This section determines the pressure at which CaHfAl2O6 (Imm2) attains a lattice parameter a of 5.1178 Å, with a tolerance of 0.0050 Å. All runs use PBEsol in GPAW 26.7.0. The settings open to calculation are 0, 3, 6, 9 and 12 GPa.

A first calculation at 0 GPa gives 5.2210 Å. At this stage the value is too high. Because pressure usually shortens the lattice parameters, the search moves to 3 GPa. The result is 5.1894 Å. A straight line through the last two runs reaches the target at about 9.8 GPa. The nearest available setting is 9 GPa, and it gives 5.1323 Å. The last step went the right way but not far enough. The next run, further on at 12 GPa, gives 5.1062 Å. Between the neighbouring settings 9 GPa and 12 GPa, the result passes the target of 5.1178 Å. Neither setting comes within the tolerance. The closest value belongs to 12 GPa and is 5.1062 Å. An estimate by straight-line interpolation gives about 10.7 GPa for the target.